We want a mean nearest-neighbour distance of 2.705 Å for Na2S (Pnma), within 0.004 Å. The setting to change is the thickness of a film with (010) faces. All runs are PET-OMAD-S calculations in UPET 0.3.1. The available settings are 4.3, 6.5, 8.6 and 10.8 Å. Runs at any other setting are not possible.

The first setting is 8.6 Å. It gives 2.687 Å. This lies below the target. A second run at 10.8 Å shows the direction. It gives 2.706 Å. The value matches 2.705 Å within the tolerance, and no further run is needed.